## The basal-plane lattice thermal conductivity at 300 K of ScAuO2 (P6_3/mmc) as a function of biaxial strain in the (0001) plane: locating a target value

The aim here is to find the biaxial strain in the (0001) plane at which the basal-plane lattice thermal conductivity at 300 K of ScAuO2 (P6_3/mmc) comes to 11.80 W/(m K), within 0.10 W/(m K). Each step is a PET-OMat-S calculation run in UPET. Calculations are available only at -1, -0.5, 0, +0.5 and +1 %, so the answer has to be one of these settings.

The first run, at −0.5 %, gives 12.34 W/(m K).

The result lies above the target, and the direction is not yet known, so we add a run at +0.5 %. It gives 11.37 W/(m K).

From a straight line through the two latest points, the target should lie at roughly +0.06 %. A run at 0 %, the nearest setting to this, yields 11.82 W/(m K).

This lies within the tolerance, so 11.80 W/(m K) counts as reached after three runs in total.